The target is a maximum zone-centre phonon frequency without LO shift of 587.1 cm⁻¹ ± 1.0 cm⁻¹ for TaC (rock salt). The pressure is varied, and each setting is evaluated with PET-OMAD-S in UPET 0.3.1. No settings other than 0, 2.5, 5 and 7.5 GPa are accessible in the calculations.

The first run, at 2.5 GPa, gave 571.5 cm⁻¹. As the result lies below the target and the trend is not yet known, a second point was calculated at 0 GPa, with the result 562.9 cm⁻¹. A linear estimate from the last two results places the target near 7.0 GPa. The closest available setting is 7.5 GPa, which gave 587.8 cm⁻¹. This lies within the tolerance, and the search was completed.